We searched 15 crystals of space group P6_3/mmc for a density of 11.23 g/cm³ within 0.40 g/cm³, running PBEsol in VASP on one candidate at a time. The known mean atomic mass of all candidates is given below.

\begin{tabular}{lr}
\hline
candidate & mean atomic mass (u) \\
\hline
Mn3Pt & 90 \\
HfNi2Sb & 104 \\
GaFe3 & 59 \\
InCuO2 & 53 \\
RbO & 51 \\
Zr2As2S & 73 \\
CaS & 36 \\
LaCuSi & 77 \\
Zr2TiN & 61 \\
V3Ge & 56 \\
Ag3Au & 130 \\
InCoAu & 124 \\
Ta2GaC & 111 \\
K3Sb & 60 \\
CuSiB & 34 \\
\hline
\end{tabular}

For crystals of space group P6_3/mmc, a higher mean atomic mass had mostly come with a higher density in earlier results, so the search followed that trend.

1. The search began with InCoAu, at 13.10 g/cm³.
2. Too high: the next choice was HfNi2Sb, whose mean atomic mass was lower at 104 u. The result was 11.35 g/cm³.

That matched the target of 11.23 g/cm³, so the search stopped after two runs.